Let's find which pressure brings the maximum zone-centre phonon frequency without LO shift of InAg3 (Cu3Au type) to 208.6 cm⁻¹, within 3.0 cm⁻¹. The calculations use PBEsol in GPAW 26.7.0. We can only run the calculation at a fixed set of settings, namely 0, 5, 10, 15 and 20 GPa.

So first we try 0 GPa. That gives 158.8 cm⁻¹. So the opening run was at the edge of the range, and it gave too low a value. There is no room to go further out, which means every remaining candidate is on one side. We take 10 GPa next and get 193.2 cm⁻¹. A linear estimate from the last two points puts the target near 14.5 GPa. So we go to 15 GPa, the closest available setting, and get 206.9 cm⁻¹. This result is within the tolerance, which ends the search.

Here are all the runs described above, in the order they were made.

```
pressure (GPa)  max. phonon at Γ, no LO shift (cm⁻¹)
0                                              158.8
10                                             193.2
15                                             206.9
```